**Screening crystals that contain zinc for a target effective electron mass**

Target: an effective electron mass of 0.17 mₑ, within 0.03 mₑ. Candidates: 15 crystals that contain zinc. Method: PBEsol in Quantum ESPRESSO, one candidate at a time. Earlier calculations give the band gap of every candidate. The values are listed below.

```json
[
  {"candidate": "SrZnPF (P4/nmm)", "band gap (eV)": 0.808},
  {"candidate": "MgZn6O7 (R3m)", "band gap (eV)": 0.809},
  {"candidate": "Zn2Cd4Te5Se (Pmm2)", "band gap (eV)": 0.619},
  {"candidate": "ScZn2GaIn2O8 (Pm)", "band gap (eV)": 1.605},
  {"candidate": "MgZn4Se4S (Imm2)", "band gap (eV)": 1.458},
  {"candidate": "Mg6ZnO7 (R-3m)", "band gap (eV)": 3.508},
  {"candidate": "Ba2ZnN2 (I4/mmm)", "band gap (eV)": 0.410},
  {"candidate": "Zn2Cd2SeS3 (R3m)", "band gap (eV)": 0.428},
  {"candidate": "Zn8TeSe7 (R3m)", "band gap (eV)": 0.367},
  {"candidate": "Na2Zn2O3 (P2_1/c)", "band gap (eV)": 1.071},
  {"candidate": "ZnAl2SiN4 (Pm)", "band gap (eV)": 2.415},
  {"candidate": "Zn6SeS5 (P3m1)", "band gap (eV)": 1.555},
  {"candidate": "LiZnPO4 (I-4)", "band gap (eV)": 4.216},
  {"candidate": "MgZnMo2O8 (P2)", "band gap (eV)": 2.379},
  {"candidate": "HfZn2SnO6 (R3)", "band gap (eV)": 2.652}
]
```

In earlier results for crystals that contain zinc, the band gap and the effective electron mass mostly rise together. A larger band gap points to a larger effective electron mass. This guides the search. First we calculate MgZn4Se4S. The effective electron mass is 0.12 mₑ. Too low. We pick a candidate with a larger band gap, ScZn2GaIn2O8 (1.605 eV). The result is 0.24 mₑ. Above the target, so we move to a smaller band gap. Zn6SeS5 has 1.555 eV and gives 0.16 mₑ. This crystal is the match. The search took three runs.